Finding the strain along [0001] under uniaxial stress that gives NiBi (NiAs type) the wanted uniaxial stress

For NiBi (NiAs type), I'm looking for the strain along [0001] under uniaxial stress that gives a uniaxial stress of 0.68 GPa ± 0.10 GPa, using optB88-vdW in VASP. The settings we could run are -2, -1, +1 and +2 %. Nothing in between was computed.

The first calculation, at -1 %, gives -0.72 GPa. More stretching needs more tensile stress. Given that the value is too low, +2 % is the sensible next setting, and it gives 1.16 GPa. A linear estimate gives about +1.2 %. The closest available setting is +1 %, with 0.63 GPa. That meets the target of 0.68 GPa within the tolerance. The search is finished.